We searched 11 crystals of space group Cmcm for one with a density of 5.9 g/cm³, to within 0.2 g/cm³. Candidates were calculated one after the other with PBEsol in VASP.

Before the search, the mean atomic mass of each candidate was already available. It is listed below.

| candidate | mean atomic mass (u) |
|---|---|
| KNaCl2 | 33.2 |
| RhRu2 | 101.7 |
| FeAsO4 | 32.5 |
| Ti3Ru | 61.2 |
| SrPb | 147.4 |
| SiGe3 | 61.5 |
| CdAgPO4 | 45.0 |
| BiPO4 | 50.7 |
| VHO2 | 21.0 |
| InCl | 75.1 |
| NaMg2 | 23.9 |

Among crystals of space group Cmcm, a higher mean atomic mass mostly goes with a higher density, according to earlier results. This guides which candidate to try next. We started with VHO2, which gives 4.1 g/cm³. Since the result is too low, we moved to a higher mean atomic mass and calculated CdAgPO4 (45.0 u), obtaining 6.0 g/cm³. With this result, the crystal is identified after two runs.